At which biaxial strain in its plane does the electron affinity of MoO3 (single layer) reach 6.805 eV, within 0.020 eV? Calculations with PBEsol in Quantum ESPRESSO 7.5 answer this. The available settings are -1.5, -0.75, 0, +0.75 and +1.5 %, and no others.

First run: -1.5 %. Result: 6.997 eV. The first run sat at an end of the range. Its value was too high. So only the settings on one side are left. We try -0.75 % next and get 6.905 eV. From the last two runs, a straight line puts the target at about +0.07 %. The nearest setting is 0 %. There we get 6.817 eV. This is within the tolerance. The search ends.